### Finding the pressure that gives W3MoSe3S5 (Pm) a chosen band gap

For W3MoSe3S5 (Pm), which pressure gives a band gap of 1.917 eV, within 0.020 eV? We answer this with calculations in GPAW, using PBE0@PBE. Before these calculations, the structures were relaxed with rev-vdW-DF2. The choice of settings is limited to 0, 2, 4, 6 and 8 GPa, and no further values can be calculated.

The first run, at 0 GPa, gives 2.070 eV. With the first setting already at the limit of the range and its result too high, every remaining candidate lies on one side. Next in line is 2 GPa, with a result of 1.909 eV.

This is within the tolerance of the target, and the search is complete. To reach 1.917 eV exactly, interpolation between the runs suggests a setting of about 1.90 GPa.